The task is to find the biaxial strain in the (110) plane at which Mn2Co2N (P4/mmm) has a maximum atomic spin moment of 3.114 μB. A deviation of 0.004 μB is allowed. Each run uses r2SCAN in VASP. The structures used here come from an earlier relaxation with PBEsol. Settings in between cannot be run. The allowed settings are -2, -1, 0, +1 and +2 %.

We start at -2 %. The result is 3.077 μB. The first run used the setting at one end of the range, and its result was too low. Only settings on one side of it are left. The next run uses -1 %. It gives 3.092 μB. Draw a straight line through the last two results. It meets the target near +0.5 %. The closest setting we can use is 0 %, which gives 3.114 μB. This result matches 3.114 μB within the tolerance. So the search is complete.

The following table summarizes each run from the steps above. Rows appear in the order of the calculations.

<table>
<tr><th>strain (%)</th><th>max. spin moment of an atom (μB)</th></tr>
<tr><td>-2</td><td>3.077</td></tr>
<tr><td>-1</td><td>3.092</td></tr>
<tr><td>0</td><td>3.114</td></tr>
</table>